Using LDA in SIESTA 5.4.2, I looked for the biaxial strain in the (001) plane at which the volume per atom of NiCu7 (C2/m) equals 11.02 Å³ to within 0.02 Å³. Only the following settings could be computed: -1.2, 0, +1.2 and +2.4 %.

The first calculation, at -1.2 %, comes out at 10.53 Å³. So far the value was too low. It is well established that stretching a crystal usually gives it more volume, so the next setting to try was 0 %, and it gave 10.70 Å³. Drawing a straight line through the last two results, I expect the target near +2.3 %. I ran the closest available setting, +2.4 %, and got 11.02 Å³. This is within the tolerance, so the search is over.